# A target elastic constant C11 among crystals of space group P3m1

Among 10 crystals of space group P3m1, one with an elastic constant C11 of 103.5 GPa, within 10.0 GPa, is wanted. Calculations with PET-OMAD-S+D3(BJ) in UPET 0.3.1 treat one candidate at a time. The table below lists the volume per atom of each candidate, as known from earlier calculations.

```
candidate   volume per atom (Å³)
Si5SnC6                     11.0
Al5InP6                     20.7
Si5GeC6                     10.4
MgZn5Te3S3                  23.3
Cd2PI                       29.4
Ga6As5P                     21.5
AlIn2P3                     23.0
AlGaInN3                    12.2
Ga3AlN4                     11.0
Zn6TeSe3S2                  21.5
```

Among crystals of space group P3m1, a larger volume per atom has in earlier results mostly gone together with a lower elastic constant C11. The search draws on this tendency. For Si5GeC6, the first candidate, the calculation yields 462.8 GPa. The next candidate, Cd2PI, has a larger volume per atom of 29.4 Å³, since the last result was too high. It gives 74.1 GPa. Too low a result points to a crystal with a smaller volume per atom. The choice is MgZn5Te3S3, with 23.3 Å³. It yields 96.3 GPa. This value is close enough to the target of 103.5 GPa. The search among the crystals ends here.